It was to be found at which biaxial strain in the (0001) plane the static permittivity of BiOF (R-3m) comes to 26.0, within 0.3. For this, calculations were run with PBEsol in VASP. Only -3.6, -2.4, -1.2 and 0 % are available as settings for these runs.

The first run, at 0 %, gave 32.7. Since the first run already used an extreme setting and its value came out too high, the search could only continue in one direction. The next run was made at -1.2 %, which gave 29.9. A straight line through the last two results gives about -2.9 % for the target. The nearest available setting is -2.4 %, which gave 27.7. From a straight line through the last two runs, the target is expected at about -3.3 %. The closest available setting is -3.6 %, and it gave 26.0. The tolerance is met by this value, so the search was concluded.